One of 11 crystals of space group I4mm with an effective electron mass of 0.44 mₑ, within a tolerance of 0.02 mₑ, is sought. The candidates are calculated in turn with r2SCAN, using GPAW 26.7.0. The band gap of each candidate is known from earlier calculations and is listed in the table below.

<table>
<tr><th>candidate</th><th>band gap (eV)</th></tr>
<tr><td>K2SnI4BrCl</td><td>0.79</td></tr>
<tr><td>Cs2SnI4BrCl</td><td>0.76</td></tr>
<tr><td>TiWO5</td><td>1.09</td></tr>
<tr><td>SrTi2PbO6</td><td>2.33</td></tr>
<tr><td>BaSrTi2O6</td><td>2.24</td></tr>
<tr><td>TaSbO5</td><td>2.62</td></tr>
<tr><td>ZrHfPb2O6</td><td>2.61</td></tr>
<tr><td>YScInN3</td><td>1.08</td></tr>
<tr><td>Rb2SnI4BrCl</td><td>0.76</td></tr>
<tr><td>KNa2CuO2</td><td>2.02</td></tr>
<tr><td>Cs2SnBr5Cl</td><td>1.91</td></tr>
</table>

In earlier results for crystals of space group I4mm, the effective electron mass mostly rises with the band gap, a larger band gap going with a larger effective electron mass. This trend guides the selection. A value of 0.64 mₑ results for BaSrTi2O6, the first candidate. The value is too high. The next candidate is therefore Cs2SnBr5Cl, whose band gap is smaller, at 1.91 eV, and for which 0.44 mₑ is obtained. The target of 0.44 mₑ is met within the tolerance, and the search among the crystals ends here.